We want to find the share of Ga replaced by Zn at which Ga4InAs4P (Cm) has a lattice parameter a of 13.542 Å, within 0.001 Å. The runs are done with MACE-MPA-0, using MACE 0.3.16. We should keep in mind that runs can only be made at the following settings: 0, 8.33, 12.5 and 25 %.

We begin at 25 % and obtain 13.553 Å.

With the first run at one end of the range and its value too high, there is only one direction left to search. 12.5 % comes next and yields 13.542 Å.

That meets the tolerance, and we can stop after two runs.